Finding a target band gap among crystals that contain cadmium

Among 12 crystals that contain cadmium, which one comes to a band gap of 0.628 eV, within 0.070 eV? To find out, PBEsol calculations are run in VASP 6.6.1, one crystal at a time. From previous calculations, the formation energies of the candidates are:

\begin{tabular}{lr}
\hline
candidate & formation energy (eV/atom) \\
\hline
CdSe (wurtzite) & -0.56 \\
TaVCdO6 (Cm) & -2.33 \\
RbCdI3 (P6\_3mc) & -1.09 \\
CdSn2TeSe2 (C2) & -0.38 \\
Cd2Ge2Bi3P (C2) & 0.14 \\
Ca2Cd6SiGe (P4mm) & -0.17 \\
Cd2Hg3Te4Se (Imm2) & -0.24 \\
Cd2HgTe3 (P3m1) & -0.30 \\
Zn2Cd4Se3S3 (P3m1) & -0.60 \\
Na2CdS2 (Ibam) & -0.88 \\
CdAgAuSiS4 (I-4) & -0.38 \\
Zn2Cd9HgS12 (Cm) & -0.61 \\
\hline
\end{tabular}

The choice is guided by a trend seen earlier for crystals that contain cadmium. Those with a higher formation energy mostly show a smaller band gap.

The search begins with TaVCdO6, whose band gap is 2.033 eV.

Too high, so a higher formation energy is wanted next. RbCdI3, with -1.09 eV/atom, gives 1.767 eV.

Above the target. Next is Ca2Cd6SiGe, with a formation energy of -0.17 eV/atom, which is higher. The calculation gives 0.000 eV.

Through the last two results a straight line suggests a formation energy near -0.50 eV/atom. CdSe, at -0.56 eV/atom, is the nearest of the remaining candidates and gives 0.531 eV.

From the last two results, a straight line meets the target at a formation energy of roughly -0.63 eV/atom. Among those left, Zn2Cd9HgS12 is nearest with -0.61 eV/atom, and its result is 1.002 eV.

That is above the target, so the next candidate has a higher formation energy: Zn2Cd4Se3S3, at -0.60 eV/atom. It gives 0.645 eV.

After six runs, Zn2Cd4Se3S3 meets the target of 0.628 eV with 0.645 eV.